### A chosen maximum zone-centre phonon frequency without LO shift sought among crystals of space group Pmm2

A crystal with a maximum zone-centre phonon frequency without LO shift of 539.1 cm⁻¹, within 20.0 cm⁻¹, was sought among 13 crystals of space group Pmm2. The maximum zone-centre phonon frequency without LO shift was calculated for one candidate after another with SevenNet-l3i5 in SevenNet 0.13.0. For each candidate, the mean atomic mass, which was known beforehand, is given in the following table.

| candidate | mean atomic mass (u) |
|---|---|
| Cd8Te3Se3S2 | 98.9 |
| LiZr2AlO6 | 31.2 |
| Ba2TiSnO6 | 53.7 |
| Ca2TiSnO6 | 34.3 |
| ZrNi6Mo | 67.4 |
| ReMoO6 | 47.3 |
| Sn8Te3Se3S2 | 102.1 |
| BaCaSn2O6 | 51.1 |
| Zr2HfTiN4 | 58.1 |
| TiNbN2 | 42.2 |
| Sr2HfTiO6 | 49.8 |
| Sr2TiSnO6 | 43.8 |
| Ti2NbCo8W | 70.3 |

Among crystals of space group Pmm2, earlier results indicate that the maximum zone-centre phonon frequency without LO shift is mostly lower where the mean atomic mass is higher. This served as a guide in the search.

1. For Ti2NbCo8W, the first candidate, the maximum zone-centre phonon frequency without LO shift came out as 345.7 cm⁻¹.
2. To bring the result up, BaCaSn2O6 was taken next, as its mean atomic mass of 51.1 u is lower. It gave 714.9 cm⁻¹.
3. From a straight line through the last two results, a mean atomic mass of about 60.2 u would be needed. Zr2HfTiN4, with 58.1 u, is the closest of those left and gave 537.9 cm⁻¹.

This crystal is therefore the one that was looked for, and the search was ended there.